We sought the biaxial strain in the (0001) plane at which the mean nearest-neighbour distance of InGaZnO4 (R3m) reached 1.9877 Å to within 0.0002 Å, using PET-MAD-S 1.6 calculations in UPET 0.3.1. Only the settings -1, 0, +1 and +2 % were accessible to the calculations.

Starting at 0 %, we obtained 1.9828 Å. +2 % came next and gave 1.9876 Å. It was chosen because the value had been too low and stretching a crystal usually moves its atoms apart. This met the target of 1.9877 Å within the tolerance after two runs in total.